The target is an effective hole mass of 1.873 mₑ (within 0.005 mₑ) for LaIn2BiO6 (P-3m1). Calculations with PBEsol in GPAW locate the required biaxial strain in the (0001) plane. We considered exclusively the values -2.4, -1.6, -0.8 and 0 %.

Starting from -1.6 %, the result is 1.889 mₑ. The value exceeds the target. Since a single run gives no direction, we try 0 % next, obtaining 1.973 mₑ. The wrong direction was taken last time. A run at -2.4 % returns 1.872 mₑ. This lies within the tolerance of the target, so the search ends after three runs. Between the runs, interpolation puts exactly 1.873 mₑ at approximately -2.353 %.